# Targeting a given work function within films with (100) faces

Calculations with PBE in VASP were performed for one candidate at a time, to identify which of 10 films with (100) faces has a work function of 3.7 eV within 0.1 eV.

The mean nearest-neighbour distance of each candidate, taken from earlier calculations, is listed below.

| candidate | crystal structure | film | mean nearest-neighbour distance (Å) |
|---|---|---|---|
| TiRuO4(100) | Cmmm | 6.5 Å | 1.892 |
| CoPdO2(100) | R-3m | 9.6 Å | 1.914 |
| SrCu2Sb2(100) | P4/nmm | 9.2 Å | 2.756 |
| PdPtF8(100) | C2 | 10.1 Å | 1.922 |
| Ni2SiGe(100) | Pmn2_1 | 10.2 Å | 2.300 |
| Ba4BiSb(100) | I4mm | 5.3 Å | 3.500 |
| YCoIrSi2(100) | I-4m2 | 6.0 Å | 2.446 |
| YSi(100) | Cmcm | 6.4 Å | 2.685 |
| TiMo3N2(100) | Imm2 | 6.4 Å | 2.057 |
| ZrTiSi2(100) | – | 8 Å, Ti at the surface | 2.506 |

Within films with (100) faces, earlier results link a larger mean nearest-neighbour distance to a smaller work function in most cases. The candidates were chosen on this basis.

The first candidate is Ni2SiGe(100), with a work function of 4.7 eV. To lower the result, a candidate with a larger mean nearest-neighbour distance was selected: ZrTiSi2(100), with 2.506 Å. It gives 3.7 eV. With this result within the tolerance, the search is complete. It required two runs.